So here's the problem: of 12 crystals that contain lead, which one has a volume per atom of 27.64 Å³, to within 0.80 Å³? We'll compute the volume per atom one candidate at a time, with r2SCAN in VASP. The mean atomic mass of every candidate is known in advance, so here it is.

| candidate | mean atomic mass (u) |
|---|---|
| CuSn2Pb2 (Ccc2) | 143 |
| PtPb3TeSe3 (P4/mmm) | 148 |
| Ge2SnPb (R3m) | 118 |
| ZrHfPb2O6 (I4mm) | 78 |
| PbTe (NiAs type) | 167 |
| Zr3Ge2PbC2 (Cmm2) | 81 |
| MgCdGePbO6 (R3) | 51 |
| Ge3Pb (Cmcm) | 106 |
| PbBrCl (P4/nmm) | 108 |
| GeSnPb2 (R3m) | 151 |
| Ru3Pb2Se2 (R-3m) | 125 |
| BaWMoPbO8 (I-4) | 63 |

The choice is guided by earlier results for crystals that contain lead, in which a higher mean atomic mass mostly came with a larger volume per atom.

1. So we try GeSnPb2 first, and the volume per atom is 34.98 Å³.
2. Too high. We go to a lower mean atomic mass and take Ge2SnPb, whose mean atomic mass is 118 u. That gives 30.28 Å³.
3. A linear estimate from the last two results points to a mean atomic mass of roughly 99 u. So we take Ge3Pb, whose mean atomic mass is 106 u, and get 27.23 Å³.

That is within the tolerance, so this crystal is the one we were looking for, found after three runs.